For BN (Fmm2), the pressure is sought at which the band gap equals 3.50 eV within a tolerance of 0.01 eV. The calculations use GFN1-xTB in tblite 0.8.0. At settings other than 0, 1, 2 and 4 GPa, no runs could be done.

The first run, at 2 GPa, gives 3.60 eV. The value lies above the target. To establish the direction of change, a further run is made at 1 GPa, which yields 3.67 eV.

A straight line fitted through the two latest points meets the target near 3.4 GPa. The closest setting available, 4 GPa, yields 3.50 eV. With this value the tolerance is met, and the search is complete.